My aim was to find the share of Hf replaced by Sn for which the volume per atom of HfS2 (CdI2 type) comes to 22.57 Å³ with an accuracy of 0.03 Å³. I did this with r2SCAN+D3(BJ)-ATM in the unnamed code. My calculations are limited to the settings 0, 25, 50, 75 and 100 %.

My first run, at 25 %, gave 22.82 Å³. With the value too high and only one point so far, I needed a second run to see the trend. At 50 % I got 23.10 Å³. I drew a straight line through my last two results, which crosses the target near 3 %. The nearest setting available was 0 %, giving 22.56 Å³. Because this result is within the tolerance of the target, I did not need any further runs.

All of the runs from this section are summarised below in the order they were made.

| share replaced (%) | volume per atom (Å³) |
|---|---|
| 25 | 22.82 |
| 50 | 23.10 |
| 0 | 22.56 |